The question is which biaxial strain in the (010) plane gives NiSbTe4 (P2/m) a mean nearest-neighbour distance of 2.6741 Å, within 0.0005 Å. Runs at several settings with LDA in CP2K 2026.2 answer it. For reference, the available settings are -1.6, -0.8, 0, +0.8 and +1.6 %, and no others.

Starting at 0 %, the calculation gives 2.6823 Å. The current value is too high. From physics, stretching a crystal usually moves its atoms apart, so the search steps to -0.8 %. This gives 2.6803 Å. The target is still ahead in the same direction. A run at -1.6 % gives 2.6741 Å. With this, the target of 2.6741 Å is reached within the tolerance, and no further runs are needed.

The table below lists every run described above, in the order in which they were made.

```
strain (%),mean nearest-neighbour distance (Å)
0,2.6823
-0.8,2.6803
-1.6,2.6741
```